We seek the share of Nb replaced by V at which Nb6CoRh (Pm-3) has a bulk modulus of 214.06 GPa, within 0.30 GPa. The calculations use PBEsol in the unnamed code. The available settings are 0, 16.7, 83.3 and 100 %. No others can be used.

At 83.3 %, the first run yields 226.33 GPa. This is too high. One run does not show which way to go. A second run at 16.7 % gives 214.04 GPa.

This is close enough. The search is complete after two runs. For exactly 214.06 GPa, interpolation gives a setting of about 16.8 %.